Among 13 crystals that contain indium, the aim was to find one with an effective electron mass of 0.075 mₑ, within 0.008 mₑ. Each candidate was calculated separately with PBE in the unnamed plane-wave code.

Earlier calculations had given the minimum direct gap for each candidate, as shown in the following table.

```json
[
  {"candidate": "Al2GaInN4", "structure": "P-4m2", "minimum direct gap (eV)": 1.624},
  {"candidate": "Al3GaIn2P6", "structure": "P3m1", "minimum direct gap (eV)": 1.135},
  {"candidate": "YSc2In2N5", "structure": "R3m", "minimum direct gap (eV)": 1.756},
  {"candidate": "Zn4GaInO7", "structure": "P6_3/mmc", "minimum direct gap (eV)": 0.967},
  {"candidate": "Zn2Al3InO8", "structure": "Cm", "minimum direct gap (eV)": 2.121},
  {"candidate": "YGaIn2O6", "structure": "P-6m2", "minimum direct gap (eV)": 1.514},
  {"candidate": "YGaIn2O6", "structure": "R3", "minimum direct gap (eV)": 2.212},
  {"candidate": "AlInO3", "structure": "R3c", "minimum direct gap (eV)": 2.308},
  {"candidate": "ScInN2", "structure": "P4/nmm", "minimum direct gap (eV)": 0.647},
  {"candidate": "GaInO3", "structure": "R-3", "minimum direct gap (eV)": 1.677},
  {"candidate": "Ga5InN6", "structure": "P3m1", "minimum direct gap (eV)": 0.706},
  {"candidate": "Al2In3N5", "structure": "R3m", "minimum direct gap (eV)": 0.399},
  {"candidate": "InOF", "structure": "Fddd", "minimum direct gap (eV)": 1.323}
]
```

The choice was guided by earlier results for crystals that contain indium, in which a larger minimum direct gap was mostly found together with a larger effective electron mass. First, YSc2In2N5 was calculated, giving an effective electron mass of 0.564 mₑ. Because the result was too high, the search turned to a smaller minimum direct gap. Al2In3N5, with a minimum direct gap of 0.399 eV, gave 0.078 mₑ. The result was within the tolerance, so this crystal was the one looked for.